## Crystals that contain strontium: picking a crystal with the desired volume per atom

The question is which of these 13 crystals that contain strontium has a volume per atom of 37.74 Å³, within 0.80 Å³. The volume per atom is calculated with PBE in VASP, one candidate at a time. For each candidate the mean atomic mass is already available, as listed here.

| candidate | mean atomic mass (u) |
|---|---|
| SrCu2As2 (I4/mmm) | 72.9 |
| Sr2Be (cubic Laves) | 61.4 |
| Sr2B2C (P-3m1) | 41.8 |
| Sr3Ir (Cu3Au type) | 113.8 |
| Sr3Ta (P6_3/mmc) | 111.0 |
| SrYN (P4_2/mmc) | 63.5 |
| Sr2V (P-3m1) | 75.4 |
| Sr2TlO2 (I4/mmm) | 82.3 |
| BaSrAl4 (F-43m) | 55.5 |
| SrHfSn3 (R-3m) | 124.4 |
| Sr2Br (P6/mmm) | 85.0 |
| Sr3Al2O (R-3m) | 55.5 |
| SrCaTe2 (R-3m) | 95.7 |

For crystals that contain strontium, earlier results link a higher mean atomic mass to a larger volume per atom in most cases. This is used to pick the next candidate. The search begins with Sr2B2C, which gives 18.46 Å³. The result is below the target, so I moved to a crystal with a higher mean atomic mass, namely SrCaTe2 at 95.7 u. It gives 35.23 Å³. A linear estimate from the last two points places the target near a mean atomic mass of 103.8 u. The nearest candidate left is Sr3Ta (111.0 u), which gives 37.54 Å³. The value is acceptably close to 37.74 Å³, which makes this crystal the answer.